We search among 10 crystals that contain nitrogen for one whose effective electron mass equals 0.39 mₑ to within 0.02 mₑ. Each candidate is calculated in turn, using PBEsol in VASP. Each candidate's minimum direct gap is available from earlier calculations, and the table that follows sets these values side by side.

\begin{tabular}{lr}
\hline
candidate & minimum direct gap (eV) \\
\hline
YAlGa2N4 (P3m1) & 2.04 \\
SiGe2Sn3N8 (Pm) & 1.04 \\
ScAlInN3 (P2\_1) & 2.65 \\
Zr5SiN8 (F-43m) & 0.86 \\
KLiSnN2 (P-4m2) & 0.73 \\
Zr3N2O3 (Cmc2\_1) & 2.82 \\
Y2Al5N7 (R-3m) & 1.37 \\
Al3AsPN (Imm2) & 0.42 \\
Al5B2N7 (R3m) & 3.69 \\
Y4N3F3 (C2) & 1.87 \\
\hline
\end{tabular}

Among crystals that contain nitrogen, a larger minimum direct gap has mostly gone together with a larger effective electron mass in earlier results, and the search uses this to decide which candidate to try.

Taking Zr3N2O3 first, we obtain 1.16 mₑ. Because the last value is too high, the next candidate should have a smaller minimum direct gap. Al3AsPN, at 0.42 eV, is chosen and yields 0.16 mₑ. The linear estimate based on the two most recent results is a minimum direct gap of about 0.97 eV. SiGe2Sn3N8 comes closest among the remaining crystals, at 1.04 eV, and gives 0.21 mₑ. That result is too low, so a crystal with a larger minimum direct gap comes next: Y4N3F3, whose minimum direct gap is 1.87 eV. It gives 0.57 mₑ. A linear estimate from the last two results places the target at a minimum direct gap of roughly 1.46 eV. Among those left, Y2Al5N7, with 1.37 eV, is nearest, and its result is 0.39 mₑ. With that, the search is over, since this crystal matches the target within the tolerance after five runs.